# Search over biaxial strain in the (010) plane for the band gap of SnO2 (Pbcn)

At which biaxial strain in the (010) plane does the band gap of SnO2 (Pbcn) reach 3.244 eV, within 0.030 eV? Calculations with HSE06@PBE in GPAW 26.7.0 answer this. The crystal structures were relaxed with PBEsol before these calculations. Values are available at -2, -1, 0, +1 and +2 %. Other settings have no entries.

The first run, at 0 %, gives 3.000 eV. The result is below the target. A second run at +1 % shows the direction. It gives 2.843 eV. A linear estimate places the target at about −1.6 %. So the next run is at −2 %, which gives 3.236 eV. That is within the tolerance. In total the search took three runs.